Finding the biaxial strain in the (0001) plane at which Ge3N4 (P6_3/m) reaches a given minimum direct gap

The task is to find the biaxial strain in the (0001) plane that brings the minimum direct gap of Ge3N4 (P6_3/m) to 2.21 eV, within 0.04 eV. Each run is a calculation with PBEsol in the unnamed code. Only the settings -3.6, -2.4, -1.2 and 0 % can be computed. Values between them are not available.

We begin at -3.6 %. The result is 2.61 eV. The value from the first run is too high. That run used the outermost setting, so nothing lies further in that direction. We therefore turn to -2.4 %, and obtain 2.49 eV. On a linear estimate, the target lies at about +0.4 %. The nearest setting we can use is 0 %. There the value is 2.09 eV. Drawing a straight line through the last two points, we expect the target near -0.7 %. The run at -1.2 %, the nearest setting, gives 2.31 eV. The settings -1.2 % and 0 % are neighbours, and the target of 2.21 eV lies between their results. Neither result is within the tolerance. The closest is -1.2 %, with 2.31 eV. A straight line between the two results reaches the target at about -0.7 %.